Here's a search through 10 crystals that contain hafnium for a Drude plasma energy of 7.1 eV (tolerance 0.1 eV). Each Drude plasma energy is a PBEsol calculation in Quantum ESPRESSO, done one candidate at a time. From earlier calculations we already know the Fermi velocity of every candidate:

```
candidate   structure  mean Fermi velocity (×10⁵ m/s)
HfNbC2          P-3m1                             5.3
HfRu2Ge        P4/mmm                             2.7
HfAl3      Cu3Au type                             8.2
HfMoC             R3m                             3.3
HfMoN            P3m1                             5.8
HfTiSiC           R3m                             4.8
ZrHfCN            R3m                             8.5
HfSiCN            R3m                             6.6
HfB         rock salt                             6.9
HfTiCN            R3m                             6.7
```

Looking at earlier results for crystals that contain hafnium, those with a higher Fermi velocity tend to have a higher Drude plasma energy. I used that to pick candidates. I started with HfTiCN, which gives 6.2 eV. That's too low, so next is a crystal with a higher Fermi velocity: HfAl3, at 8.2 ×10⁵ m/s. It gives 7.3 eV. That's above the target. Next is HfB, whose Fermi velocity is lower at 6.9 ×10⁵ m/s, and it gives 7.1 eV. It's within the tolerance, so this is the one. Total: three runs.